### The elastic constant C44 across crystals that contain sodium and the choice of a candidate

In this protocol the elastic constant C44 of 9 crystals that contain sodium is calculated one crystal after the other with PET-MAD-S 1.6 in UPET 0.3.1 until one of them reaches 9.5 GPa within 0.7 GPa. The table below gives, for each candidate, the volume per atom obtained in earlier calculations.

```
candidate,volume per atom (Å³)
NaIn5S8 (F-43m),23.51
NaCd3 (Cu3Au type),22.72
Na2MgF4 (I4/mmm),12.40
KNaGa3 (I4/mmm),25.28
NaMoN3 (cubic perovskite),12.26
Na2TiMoO6 (P4/mmm),11.46
K2Na3F5 (I4/mmm),15.23
Na2NCl (P-6m2),18.95
NaSr2AsI2 (P-6m2),35.53
```

The choice of candidate follows a trend seen in earlier results for crystals that contain sodium: where the volume per atom is larger, the elastic constant C44 is mostly lower. The calculation for Na2MgF4, the first candidate, yields 27.3 GPa. To bring the value down toward the target, a crystal with a larger volume per atom is chosen next: Na2NCl, at 18.95 Å³, which gives 9.8 GPa. The crystal therefore matches the target within the tolerance and is the one the search was looking for.